Here the task is to pick, out of 14 crystals that contain aluminium, one whose transverse speed of sound is 3.0 km/s, within 0.1 km/s. Each candidate is run separately with PBEsol in VASP. Based on earlier calculations, the candidates have the following mean nearest-neighbour distance:

<table>
<tr><th>candidate</th><th>mean nearest-neighbour distance (Å)</th></tr>
<tr><td>Al3PN2 (Cmc2_1)</td><td>1.982</td></tr>
<tr><td>TiNbAlC (P-6m2)</td><td>2.303</td></tr>
<tr><td>AlIn3As4 (P-43m)</td><td>2.537</td></tr>
<tr><td>Al2InPN2 (P3m1)</td><td>2.046</td></tr>
<tr><td>TiAlCoCu (P4mm)</td><td>2.495</td></tr>
<tr><td>LuTa2AlO8 (Immm)</td><td>1.960</td></tr>
<tr><td>Nb3AlCu2 (P4/mmm)</td><td>2.736</td></tr>
<tr><td>AlGaBP3 (P3m1)</td><td>2.163</td></tr>
<tr><td>AlW (Cmmm)</td><td>2.685</td></tr>
<tr><td>Al3InN4 (P-43m)</td><td>1.939</td></tr>
<tr><td>YAl2Ga2InN6 (P1)</td><td>1.949</td></tr>
<tr><td>AlGaInP3 (Imm2)</td><td>2.397</td></tr>
<tr><td>SrTiAl2O6 (P4/mmm)</td><td>1.960</td></tr>
<tr><td>Al2InN3 (Immm)</td><td>2.047</td></tr>
</table>

Earlier results for crystals that contain aluminium show that those with a larger mean nearest-neighbour distance mostly have a lower transverse speed of sound, which helps guide the choice.

1. For TiNbAlC, the first candidate, the calculation gives 4.7 km/s.
2. With the last result too high, Nb3AlCu2 follows (mean nearest-neighbour distance 2.736 Å, which is larger), and it gives 2.9 km/s.

Close enough: this is the crystal that was wanted.